# Search over pressure for a target lattice parameter c in WSnSe4 (P2/m)

We look for the pressure that gives WSnSe4 (P2/m) a lattice parameter c of 6.8727 Å, to within 0.0030 Å, using rev-vdW-DF2 in VASP. The only settings we can calculate are 0, 1, 2 and 3 GPa.

At 1 GPa the calculation returns 6.9091 Å.
The current value is too high. Because pressure usually shortens the lattice parameters, the search continues with 2 GPa and gets 6.8901 Å.
We fit a straight line to the last two runs, which hits the target near 2.9 GPa. The run at 3 GPa, closest to that, gives 6.8728 Å.
This meets the target of 6.8727 Å, so no further runs are needed.